TaAgW3 (Cm): determination of the pressure required for a specified lattice parameter b

The aim is to establish, by EAM calculations in LAMMPS, the pressure at which the lattice parameter b of TaAgW3 (Cm) equals 4.566 Å to within 0.003 Å. For this study, calculations are possible at 0, 2.5, 5 and 7.5 GPa and at no other setting.

At 0 GPa the result is 4.616 Å. The result stands too high, and pressure usually shortens the lattice parameters. On that basis 2.5 GPa is chosen next and gives 4.598 Å. A straight line through the last two runs reaches the target at about 6.9 GPa. The nearest available setting is 7.5 GPa, which gives 4.565 Å. That is close enough to the target, and the search stops at this point.

The runs described above are listed below in the order in which they were carried out.

```
pressure (GPa),b (Å)
0,4.616
2.5,4.598
7.5,4.565
```